Screening of films that contain tellurium for a target ionisation energy

Which of 12 films that contain tellurium has an ionisation energy of 5.78 eV, within 0.07 eV, is examined here with r2SCAN in the unnamed code, the ionisation energy being calculated for one candidate at a time.

The following table lists the candidates together with their band gap, taken from earlier calculations.

| candidate | crystal structure | film | band gap (eV) |
|---|---|---|---|
| GaBiTeO6(11-20) | P312 | 5.2 Å | 2.714 |
| Cs2TeCl6(111) | Fm-3m | 18.1 Å | 2.945 |
| SnPb4Te2S3(010) | I4mm | 9.3 Å | 0.565 |
| Ge2Pb3Te5(11-20) | – | 11 Å, Ge at the surface | 0.152 |
| GeSn4Te4Se(11-20) | R3m | 8.7 Å | 0.858 |
| ThSbTe(100) | P4/nmm | 8.8 Å | 0.558 |
| CdHg2Te2Se(11-20) | P3m1 | 6.9 Å | 1.266 |
| Ga2GeTe(110) | I-42d | 8.4 Å | 0.875 |
| ZnCdTe2(11-20) | P3m1 | 6.6 Å | 2.309 |
| MgZnTe2(110) | I-42d | 20.0 Å | 2.565 |
| MgZn2Hg2Te5(100) | I-4m2 | 4.5 Å | 1.798 |
| Mg2CdHgTe4(11-20) | P3m1 | 9.2 Å | 1.985 |

Earlier results for films that contain tellurium show that those with a larger band gap mostly have a higher ionisation energy. This trend was used to guide the choice of candidates.

For ZnCdTe2(11-20), the first crystal calculated, the ionisation energy comes out as 5.70 eV. The result lies below the target. Accordingly, MgZnTe2(110), whose band gap of 2.565 eV is larger, is calculated next and gives 5.75 eV. The target of 5.78 eV is reached within the tolerance, and the search was completed after two runs with this crystal.